To find the strain along a shortest lattice vector under uniaxial stress at which Sb2S3 (single layer) has a mean nearest-neighbour distance of 2.715 Å within 0.001 Å, runs at several settings are calculated with PBE in VASP. Calculations are available only at 0, +1.2, +2.4 and +4.8 %.

At 0 %, the first calculation gives 2.725 Å. At the first setting, which lies at the edge of the range, the value was too high. The search continues on the only side left, with +2.4 %, and the result is 2.715 Å. The result is within the tolerance, and with that the search is complete after two runs.